This search runs through 9 crystals of space group C2/m to find a net spin moment per atom of 0.34 μB, allowing 0.04 μB. Calculations with PBE in SIESTA 5.4.2 are done for one crystal at a time. Earlier calculations provide the following mean nearest-neighbour distance for the candidates.

```
candidate   mean nearest-neighbour distance (Å)
CoNi2Rh                                   2.522
CoPt2Rh                                   2.697
Na2RuO3                                   2.132
Ca2VPtO6                                  2.055
Fe4Co2NiPt                                2.537
Sr2ZrRuO6                                 2.129
Ti3NbO8                                   1.984
Li2IrO3                                   1.897
CoPd2Rh                                   2.688
```

The choice is guided by earlier results for crystals of space group C2/m. In these, a larger mean nearest-neighbour distance mostly accompanies a larger net spin moment per atom. Starting with Sr2ZrRuO6, the result is 0.20 μB. A value below the target calls for a larger mean nearest-neighbour distance. The choice is Na2RuO3, whose mean nearest-neighbour distance is 2.132 Å, and its result is 0.33 μB. The result matches the target of 0.34 μB within the tolerance. This crystal is the one looked for.